# Looking through crystals of two elements for a crystal of the right minimum direct gap

Out of 16 crystals of two elements, which one has a minimum direct gap of 2.9 eV, to within 0.1 eV? I calculated the candidates one by one with TASK in GPAW. All structures used here come from an earlier relaxation with PBE+D3(BJ).

The table below lists the mean atomic mass of each candidate, which is known in advance.

```
candidate,structure,mean atomic mass (u)
ZrSe2,CdI2 type,83
GaSe,R3m,74
HfSe2,Pa-3,112
MoSe2,P6_3/mmc,85
ZrS2,CdI2 type,52
Bi2Se3,R-3m,131
SeBr4,P2_12_12_1,80
WS2,P6_3/mmc,83
Sb2Se3,R-3m,96
CdCl2,R-3m,61
As2Se3,C2/m,77
SeCl4,P2_12_12_1,44
SnS2,CdI2 type,61
As2S3,C2/m,49
As2Te3,C2/m,107
InTe,R3m,121
```

Earlier results show that, for crystals of two elements, those with a higher mean atomic mass mostly have a smaller minimum direct gap. The choice of candidates follows this. I started with ZrSe2, whose minimum direct gap comes out as 1.6 eV. That falls short, so the next candidate is ZrS2, with a lower mean atomic mass of 52 u. Its result is 2.1 eV. Since the result is too low, I moved to a crystal with a lower mean atomic mass, namely SeCl4 (44 u), which gives 2.9 eV. This crystal matches the target within tolerance, which ends the search.